Adjustment of pressure to reach a prescribed band gap for ZrTiO4 (R-3m)

Sought is the pressure at which ZrTiO4 (R-3m) has a band gap of 1.84 eV, within 0.01 eV. Calculations with PBEsol in VASP 6.6.1 are used. Runs are restricted to 0, 5, 10 and 20 GPa, and no other settings can be used.

The first run, at 0 GPa, gives 1.75 eV. With the end of the range already tried and found too low, the remaining settings all lay on one side. Of these, 10 GPa was chosen next. It gave 1.80 eV. Linear estimation from the last two runs gives about 18.0 GPa. The run is made at 20 GPa, the closest available, with the result 1.84 eV. With 1.84 eV at 20 GPa, the 1.84 eV target is reached after three runs.

A complete list of the runs, in chronological order, is given below.

```
pressure (GPa)  band gap (eV)
0                        1.75
10                       1.80
20                       1.84
```